The aim here is to find the pressure at which the Young's modulus of Ru (hcp) comes to 504.0 GPa, within 1.0 GPa. Each step is a PET-OMAD-S calculation run in UPET 0.3.1. Calculations are available only at 0, 1.5, 3 and 4.5 GPa, so the answer has to be one of these settings.

At 0 GPa, the starting point, the result is 480.9 GPa. Too low at the outermost setting: the remaining candidates all lie on one side. Moving to 3 GPa, we obtain 496.6 GPa.

Fitting a straight line to the last two runs puts the target at about 4.4 GPa. We take 4.5 GPa, as close as we can get, and find 504.6 GPa. We have thus reached 504.0 GPa within the tolerance, and the search finishes here.